To find a minimum direct gap of 3.76 eV within 0.20 eV among 13 crystals of two elements, the candidates are calculated one by one with r2SCAN+SOC in the unnamed plane-wave code. The volume per atom of the candidates, as obtained in earlier calculations, is summarised in the following table.

| candidate | volume per atom (Å³) |
|---|---|
| Si4Sn (R3m) | 22.814 |
| Si11Ge (P3m1) | 20.352 |
| Ta2O5 (C2/c) | 11.957 |
| GaN (wurtzite) | 11.370 |
| HfO2 (Pbca) | 13.032 |
| ZrO2 (Pbca) | 13.350 |
| GeO2 (P4_12_12) | 14.719 |
| BiO2 (C2/c) | 14.339 |
| SiO2 (Pbca) | 8.033 |
| SnO2 (rutile) | 12.084 |
| GeC (zinc blende) | 11.912 |
| AcN (wurtzite) | 24.838 |
| SbO2 (C2/c) | 12.877 |

Among crystals of two elements, a larger volume per atom mostly goes with a smaller value of minimum direct gap, according to earlier results. The search makes use of this. Starting with BiO2, the minimum direct gap is found to be 1.74 eV. Too low a value calls for a smaller volume per atom, so SiO2 (8.033 Å³) follows. It gives 6.87 eV. From a linear estimate, the target corresponds to a volume per atom of about 11.856 Å³. The search continues with GeC, whose volume per atom of 11.912 Å³ is nearest, and obtains 3.74 eV. The crystal therefore meets the requirement, and no further candidate is examined.